At which biaxial strain in the (001) plane does the density of RuTeS (Cm) reach 6.88 g/cm³, within 0.01 g/cm³? We answer this with SevenNet-l3i5 calculations in SevenNet. Calculations are available only at -2, -1, 0, +1 and +2 %.

A first calculation at 0 % yields 6.97 g/cm³. With the value too high, the next step follows from physics: stretching a crystal usually lowers its density. Hence +1 %, giving 6.92 g/cm³. The last two results, joined by a straight line, meet the target near +1.8 %. At +2 %, the closest available setting, the value is 6.88 g/cm³. This satisfies the tolerance, and the search is complete after three runs.